# Finding the biaxial strain in the (001) plane that gives KGaSe2 (I-42d) a chosen volume per atom

This example asks at which biaxial strain in the (001) plane the volume per atom of KGaSe2 (I-42d) equals 29.328 Å³, to within 0.020 Å³. We answer it by calculations in UPET with PET-MAD-S 1.6. Calculations are available only at the following settings: 0, +0.8, +1.6 and +2.4 %.

We start at 0 % and obtain 28.872 Å³. The value so far is too low. Since stretching a crystal usually gives it more volume, the next setting should lie on the side this indicates, so we try +0.8 %. It gives 29.010 Å³. A straight line through the last two runs reaches the target at about +2.64 %. The nearest available setting is +2.4 %, which gives 29.332 Å³. This lies close enough to the target, and we stop here.